I searched 8 crystals of space group I4/mmm for a density of states near the Fermi level of 0.413 states/eV per atom within 0.009 states/eV per atom. The density of states near the Fermi level of each candidate was computed individually with PBE+D3 in CP2K 2026.2. Earlier calculations provide the following values of the volume per atom for the candidates.

```
candidate  volume per atom (Å³)
Bi4Sb                     30.49
BaAl4                     23.24
GaIn2                     24.01
CaN2                      12.81
In                        26.70
Al2Ga                     16.55
Sn                        27.84
CsO2                      25.04
```

Earlier results for crystals of space group I4/mmm show that those with a larger volume per atom mostly have a higher density of states near the Fermi level, and I used this to guide the choice.

A first calculation for Al2Ga gave 0.397 states/eV per atom.

As the result was below the target, the next candidate needed a larger volume per atom. BaAl4, with 23.24 Å³, gave 0.258 states/eV per atom.

BaAl4 did not follow the expected trend, and its result lies further from the target. Factors other than the volume per atom evidently play a part. To bring the value up, I chose CsO2, whose volume per atom is larger at 25.04 Å³. Its result was 2.286 states/eV per atom.

A straight line through the last two results put the target at a volume per atom of about 23.38 Å³. Of the remaining candidates, GaIn2 came nearest (24.01 Å³) and gave 0.407 states/eV per atom.

With this result inside the tolerance, this crystal is the one sought, found after four runs.